We want the pressure at which AgBr (rock salt) has a density of 7.07 g/cm³, give or take 0.04 g/cm³, and find it with PET-OMAD-S in UPET. The set of possible runs is fixed: 0, 2, 4, 6 and 8 GPa.

We start at 0 GPa, which gives 6.82 g/cm³. The current value is too low. It is known that pressure raises the density, so 2 GPa is the sensible next step. The run at 2 GPa gives 7.08 g/cm³.

This meets the target of 7.07 g/cm³ within the tolerance, so no further runs are needed. By interpolation between the runs, exactly 7.07 g/cm³ would fall at about 1.92 GPa.